The task: among 13 crystals that contain niobium, find one with a formation energy of -2.6211 eV/atom, give or take 0.0900 eV/atom. Each candidate is calculated separately with TM, using VASP. Here is the mean nearest-neighbour distance of each candidate, taken from earlier calculations.

| candidate | mean nearest-neighbour distance (Å) |
|---|---|
| NbInO4 (P2/c) | 1.956 |
| HfTa2NbN4 (Pmm2) | 2.223 |
| Nb2NiPt (Pmm2) | 2.724 |
| RbKNb2O6 (I4mm) | 2.102 |
| LaNbSe4 (I4_1/a) | 2.524 |
| NbCo2Ag (Heusler) | 2.588 |
| NbPd2 (I4/mmm) | 2.740 |
| NbPtRh2 (P4/mmm) | 2.741 |
| TaNbIn2O8 (P2) | 1.962 |
| NbAlCo2 (Heusler) | 2.559 |
| NbPtMo2 (P4/mmm) | 2.758 |
| TiNbSi4 (Amm2) | 2.501 |
| NbPt (Pmma) | 2.776 |

This trend holds for crystals that contain niobium in earlier results: a larger mean nearest-neighbour distance mostly comes with a higher formation energy. It helps us decide which candidate to try.

Starting with NbPtRh2, we get -0.6079 eV/atom.

Too high a result points to a smaller mean nearest-neighbour distance, and RbKNb2O6, at 2.102 Å, is calculated next, yielding -2.6119 eV/atom.

The result is close enough, so the search can stop here with this crystal.